# Identifying which of the crystals of three elements meets a set band gap

This search looked for a crystal among 13 crystals of three elements whose band gap was 1.2 eV to within 0.2 eV. Each candidate was calculated separately with PBE in Quantum ESPRESSO 7.5. The geometries had been relaxed with a different method, PBEsol, prior to these calculations.

The table below gives the known mean atomic mass of each candidate.

| candidate | structure | mean atomic mass (u) |
|---|---|---|
| Mg3CdH8 | Cmmm | 16.12 |
| Mg4Se3S | Cm | 45.77 |
| Ti2Si3C5 | P3m1 | 24.00 |
| AlBN2 | Pmc2_1 | 16.45 |
| MgCuBi | P4/nmm | 98.94 |
| W3Mo5N8 | Cm | 71.46 |
| In3AsP2 | P3m1 | 80.22 |
| BaNi2As2 | C2/m | 80.91 |
| HfPtSi | Pnma | 133.89 |
| Rb5Br2Cl3 | Immm | 69.35 |
| NaClO3 | P2_1/m | 21.29 |
| Al2NiAg | R-3m | 55.13 |
| Pb5S4O | I4/mmm | 118.02 |

Among crystals of three elements, a higher mean atomic mass had mostly gone with a smaller band gap in earlier results, and the choice was guided by this.

The search began with Al2NiAg, whose band gap came out as 0.0 eV. The value was too low. The search moved to a lower mean atomic mass with Ti2Si3C5 (24.00 u), which gave 1.2 eV. Ti2Si3C5 met the target with 1.2 eV, after two runs.